The aim is to find, among 9 crystals that contain cadmium, one with an elastic constant C33 of 51.46 GPa, to within 6.00 GPa. Candidates are calculated one after another with MACE-MPA-0, using MACE 0.3.16.

Earlier calculations give the following values of mean nearest-neighbour distance for the candidates.

```
candidate    structure  mean nearest-neighbour distance (Å)
MgCdSe2          P-3m1                                 2.80
ZnCd4O5         I4/mmm                                 2.26
MgCd2SeS2         P3m1                                 2.55
Zr4AlCdC2        P-6m2                                 2.51
Cd3HgSeS3         P3m1                                 2.60
Mg3Zn2CdSe6       P3m1                                 2.56
CdCu2GeO4        P-3m1                                 1.91
CdCoO2             R3m                                 2.05
In2CdSe4           I-4                                 2.65
```

Earlier results for crystals that contain cadmium show that those with a larger mean nearest-neighbour distance mostly have a lower elastic constant C33. This guides the choice of the next candidate.

1. The search begins with Mg3Zn2CdSe6, whose elastic constant C33 is 85.28 GPa.
2. Too high, so a larger mean nearest-neighbour distance is wanted next. In2CdSe4, with 2.65 Å, gives 39.52 GPa.
3. A straight line through the last two results puts the target at a mean nearest-neighbour distance of about 2.63 Å. Of the crystals left, Cd3HgSeS3 comes nearest, at 2.60 Å, and gives 81.60 GPa.

After three runs, the search ends without a match. The results so far, together with the rule that guided the search, place the wanted mean nearest-neighbour distance between 2.60 Å and 2.65 Å, but none of the untried candidates falls in that range. The closest result was that of In2CdSe4, at 39.52 GPa.